This section describes a search among 12 crystals that contain copper for a c-axis Drude plasma energy of 6.68 eV (tolerance 0.20 eV). Candidates were calculated sequentially with r2SCAN in the unnamed plane-wave code.

The following table lists, for each candidate, the Fermi velocity established in earlier calculations.

```
candidate          mean Fermi velocity (×10⁵ m/s)
CuRh (P-3m1)                                3.471
Zn2CuPd (P4/mmm)                            9.107
AlCuPt (P3m1)                               7.408
CuAuPd2 (P3m1)                              4.584
Ti2AlCu (I4/mmm)                            3.227
InCuAg2 (P-6m2)                            11.074
Cu2AgIr (I-4m2)                             2.849
Al2CuAu (P3m1)                              8.905
Cu3Si (I4/mmm)                              9.473
AlCuAg (P3m1)                               9.587
Cu2RuMo (P4/mmm)                            3.612
Cu2Rh (CdI2 type)                           3.766
```

The choice of the next candidate draws on earlier results for crystals that contain copper, in which a higher Fermi velocity was mostly accompanied by a higher c-axis Drude plasma energy. Starting with InCuAg2, the calculated c-axis Drude plasma energy is 8.14 eV. This is too high, so a crystal with a lower Fermi velocity was chosen next: Al2CuAu, with a Fermi velocity of 8.905 ×10⁵ m/s. It gives 6.58 eV. This crystal meets the requirement, and no further candidates were examined.